To identify which of 12 crystals of three elements reaches an effective hole mass of 0.67 mₑ, within 0.06 mₑ, the candidates are calculated in turn with PBE+D3(BJ) in Quantum ESPRESSO 7.5.

The table below lists the minimum direct gap of the candidates as known from earlier calculations.

| candidate | structure | minimum direct gap (eV) |
|---|---|---|
| Si3CO8 | Cmmm | 2.072 |
| ZnSnO2 | P4/nmm | 1.486 |
| Mg4H2O5 | P-3m1 | 4.505 |
| Mg2Br3Cl | P2/m | 4.614 |
| Ca2BrCl3 | P3m1 | 5.282 |
| Al2SbAs | R3m | 0.512 |
| InClO | Pmmn | 2.656 |
| AlBiO3 | R3m | 2.947 |
| Sn2SeS3 | P3m1 | 1.039 |
| Bi2TeSe2 | R-3m | 0.531 |
| In2NCl | Pmn2_1 | 1.169 |
| AgSO3 | P2_1/m | 1.466 |

The choice is guided by earlier results for crystals of three elements, in which those with a larger minimum direct gap mostly have a larger effective hole mass.

The search starts with InClO, giving 1.43 mₑ. This is too high, so a crystal with a smaller minimum direct gap is taken next: Bi2TeSe2, with 0.531 eV. It gives 0.14 mₑ. Linear estimation from the last two results gives a minimum direct gap of about 1.404 eV. The nearest remaining candidate, AgSO3 (1.466 eV), is calculated and gives 2.34 mₑ. Since the target has been exceeded, Sn2SeS3 is chosen for its smaller minimum direct gap of 1.039 eV, and it gives 0.58 mₑ. With a straight line through the last two results, the target is placed at a minimum direct gap of about 1.061 eV. Of the candidates left, In2NCl is nearest, at 1.169 eV, and the result is 0.62 mₑ. The crystal sought is thus found after five runs.